This section looks for the share of Al replaced by Ge that brings the maximum gap near the Fermi level of Al4AsP3 (Pm) to 0.947 eV within 0.020 eV. Each run is an LDA calculation in CP2K. The geometries come from an earlier relaxation with PBEsol. The settings we are able to run are 0, 4.17, 6.25 and 12.5 %, and no others.

Our starting point is 0 %, with a result of 1.395 eV.

The first run, at the outermost setting, gave a value that is too high. With that, the search can only move in one direction. Next comes 4.17 %, with a result of 1.388 eV.

Since the last step went the right way without reaching the target, we try 12.5 %, further on, which gives 0.961 eV.

That is close enough to 0.947 eV, and the search ends after three runs.